### Dependence of the change in volume per atom of V2RuMo (Heusler) on the pressure

Calculations with WC, performed in GPAW, are used to find the pressure at which V2RuMo (Heusler) has a change in volume per atom of −0.5 %, allowing a deviation of 0.1 %. Calculations are available only at the settings 1.5, 3, 4.5 and 6 GPa.

At 6 GPa, the first calculation yields −2.2 %.

The result of the first run, made at an end of the range, is too low. Only settings on one side are left, and 3 GPa comes next, giving −1.1 %.

A straight line through the last two runs reaches the target at about 1.4 GPa. The nearest available setting is 1.5 GPa, which gives −0.6 %.

This is close enough to the target of −0.5 %, and the search stops.